At which share of Ni replaced by Al does the lattice parameter a of BaNiO2 (Cmcm) come to 5.665 Å, within 0.005 Å? I settle this with PBEsol calculations in the unnamed plane-wave code. My calculations are restricted to the settings 0, 6.25, 12.5 and 25 %, so I cannot evaluate any value in between.

I start at 6.25 %. The result is 5.650 Å.

Too low so far. Since a single point does not tell me the direction, I run at 25 % as well and obtain 5.721 Å.

A straight line through the last two runs reaches the target at about 10.2 %. The nearest available setting is 12.5 %, which gives 5.668 Å.

This is close enough to 5.665 Å, so no further run is needed.

The following table records each of the runs above, in the order in which they were made.

```
share replaced (%)  a (Å)
6.25                5.650
25                  5.721
12.5                5.668
```